The task is to find, among 11 films that contain aluminium, a crystal with an ionisation energy of 7.0 eV within 0.1 eV. We use PBEsol in GPAW 26.7.0 and treat the candidates one by one.

The starting point is the band gap of each candidate, which earlier calculations supply as follows.

```
candidate        crystal structure    film  band gap (eV)
AlInSe3(11-20)                 R3c   6.6 Å          0.740
Al3AsPN(11-20)                P3m1   5.5 Å          0.587
AlInAsP(010)                    Pm   6.1 Å          0.385
Al2SbP(11-20)                 P3m1   4.1 Å          1.666
AlNO4(001)                    P2_1   7.9 Å          1.841
AlGa2Sb3(110)               C222_1  11.6 Å          0.528
Al2GaInSb4(010)                 Cm  11.0 Å          0.500
NbAlO4(100)                   C2/m   5.8 Å          3.659
AlIn3As2P2(010)                 Cm   6.2 Å          0.428
InAlN2(100)                 Pna2_1   5.7 Å          1.312
InAlSb2(11-20)                P3m1   4.5 Å          1.429
```

For films that contain aluminium, previous results indicate that band gap and ionisation energy mostly rise together, so that a larger band gap points to a higher ionisation energy. This serves as a guide in the search.

The search starts with AlIn3As2P2(010). Its ionisation energy is 5.2 eV. We are below the target and move to AlNO4(001), whose band gap of 1.841 eV is larger. This gives 8.2 eV. The last two results, joined by a straight line, point to a band gap of about 1.276 eV. Of the candidates left, InAlN2(100) (1.312 eV) comes closest, and its calculation returns 5.5 eV. A linear estimate from the last two results places the target near a band gap of 1.606 eV. We take Al2SbP(11-20), the closest of those left at 1.666 eV, and obtain 5.5 eV. After four runs, the search ends without a match. The results so far, together with the rule that guides the search, place the wanted crystal at a band gap between 1.666 eV and 1.841 eV, but none of the untried candidates falls in that range. The closest result belongs to AlNO4(001), at 8.2 eV.